# Searching crystals of two elements for a given volume per atom

Which of these 14 crystals of two elements has a volume per atom of 19.2 Å³, within 0.4 Å³? The volume per atom is calculated with HSE06 in the unnamed code, one candidate at a time. Below is the mean atomic mass of each candidate, known beforehand.

```
candidate   structure  mean atomic mass (u)
Sc2O3            C2/m                  27.6
Ga2O3            C2/m                  37.5
SrC2             C2/m                  37.2
InFe           P6/mmm                  85.3
InCu2          P4/nmm                  80.6
CoW         CsCl type                 121.4
Cu8W           I4/mmm                  76.9
Sc2O3            Pnma                  27.6
Al5Ni            C2/m                  32.3
GaTe        rock salt                  98.7
Sc3N2            R-3m                  32.6
NbTe        NiAs type                 110.3
LiPd        CsCl type                  56.7
TeO2       P2_12_12_1                  53.2
```

In earlier results for crystals of two elements, the ones with a higher mean atomic mass mostly had a larger volume per atom as well. This serves as a guide for the search.

A first calculation for LiPd yields a volume per atom of 13.1 Å³. The value falls short, so the search turns to GaTe, whose mean atomic mass is higher at 98.7 u. Its result is 25.0 Å³. Drawing a straight line through the two latest results, the target should lie near a mean atomic mass of 78.2 u. The closest remaining candidate is Cu8W (76.9 u), which yields 12.5 Å³. A linear estimate from the last two results points to a mean atomic mass of about 88.6 u. InFe, at 85.3 u, is the nearest of those left, and its result is 19.5 Å³. This is the crystal that was being looked for, so the search ends here.